Which of 11 crystals that contain cadmium has a band gap of 2.362 eV, within 0.080 eV? The band gap is calculated for one candidate at a time with PBEsol in GPAW.

The mean atomic mass of each candidate is already known:

| candidate | structure | mean atomic mass (u) |
|---|---|---|
| MgCd3TeSe3 | P3m1 | 91 |
| Cd2Pt | antifluorite | 140 |
| Cd3HgTe4 | P3m1 | 131 |
| Cd2GeO4 | I-42d | 52 |
| ZnCdSi2Se6 | R3 | 71 |
| Y3GaCdS7 | P6_3 | 56 |
| Rb2CdI3Cl | Immm | 100 |
| Cd7HgS8 | Cm | 78 |
| LiCd | Fd-3m | 60 |
| Mg3CdO4 | C2/m | 31 |
| Cs2CdSnBr3Cl3 | Pmmm | 84 |

Among crystals that contain cadmium, a higher mean atomic mass has mostly gone with a smaller band gap in earlier results. The choice of candidates follows this rule. For Cs2CdSnBr3Cl3, the first candidate, the band gap comes out as 0.000 eV. Since the value is too low, Mg3CdO4 follows, with its lower mean atomic mass of 31 u. The result is 2.331 eV. This meets the target of 2.362 eV within the tolerance, so the crystal is the one looked for.